The question is at which biaxial strain in the (001) plane the mean nearest-neighbour distance of CdCu2GeSe4 (I-42m) reaches 2.3905 Å, within 0.0010 Å. Calculations with PBEsol+D3(BJ) in GPAW answer it. Calculations are available only at -2, -1, 0, +1 and +2 %, so the answer must be chosen from these settings.

The first run, at 0 %, gives 2.3960 Å. Because stretching a crystal usually moves its atoms apart, a value that is too high calls for a move to -1 %. That setting gives 2.3907 Å. The target is reached at -1 %, where the value is 2.3907 Å. In all, two runs were needed.